This part of the data set asks at which pressure the lattice parameter a of Mo (bcc) reaches 3.1050 Å, within 0.0010 Å. The answer comes from calculations with PBEsol in Quantum ESPRESSO. Calculations exist at 0, 2, 4, 6 and 8 GPa. Settings in between were not run.

The first run, at 0 GPa, gives 3.1266 Å. The current value is too high, and pressure usually shortens the lattice parameters. The search therefore moves to 2 GPa, which gives 3.1193 Å. The last two runs define a straight line that meets the target at about 5.9 GPa. The nearest setting available is 6 GPa, where the calculation gives 3.1053 Å. This is within the tolerance, and the search ends after three runs.